The aim here is to find the biaxial strain in the (001) plane at which BaSr2Ti3O9 (P4/mmm) has a volume per atom of 12.27 Å³ to within 0.03 Å³. We address this with PBEsol in Quantum ESPRESSO. Runs are available at -1.6, -0.8, 0, +0.8 and +1.6 % and at no other settings.

Beginning at -0.8 %, we find 11.88 Å³.

The value so far is too low. Since stretching a crystal usually gives it more volume, the next run moved to 0 %, which gave 12.01 Å³.

Following a straight line through the two most recent runs, we expect the target around +1.60 %. At +1.6 %, the nearest available setting, we obtain 12.28 Å³.

This is within the tolerance of the target value, so the search ends here after three runs.

For reference, every run discussed so far is collected below in the order it was made.

| strain (%) | volume per atom (Å³) |
|---|---|
| -0.8 | 11.88 |
| 0 | 12.01 |
| 1.6 | 12.28 |